The workflow calculates the c-axis Drude plasma energy of 11 crystals of space group P3m1, one at a time. It stops when a result lies within 0.08 eV of 6.08 eV. The calculations use PBEsol in VASP 6.6.1. For each candidate, the Fermi velocity is already known from earlier calculations. The table shows these values.

| candidate | mean Fermi velocity (×10⁵ m/s) |
|---|---|
| CoAg | 4.7 |
| Co2RhRu | 3.6 |
| TiCuAg | 3.4 |
| WMoSiGe | 4.2 |
| TaWSi | 4.9 |
| CuAgPt | 8.5 |
| Ni2RhMo | 2.6 |
| AlCoCu2 | 3.2 |
| AlCoIr2 | 2.7 |
| FeNiMo | 3.1 |
| AuPdSiSb | 8.3 |

Earlier results for crystals of space group P3m1 show that those with a higher Fermi velocity mostly have a higher c-axis Drude plasma energy. This guides the choice of candidates.

Candidate one is TaWSi. It yields 5.36 eV.

The target is higher than this result. The next choice is AuPdSiSb, whose Fermi velocity is higher, at 8.3 ×10⁵ m/s. It gives 6.03 eV.

Its result matches the target of 6.08 eV within the tolerance. This crystal is the one sought.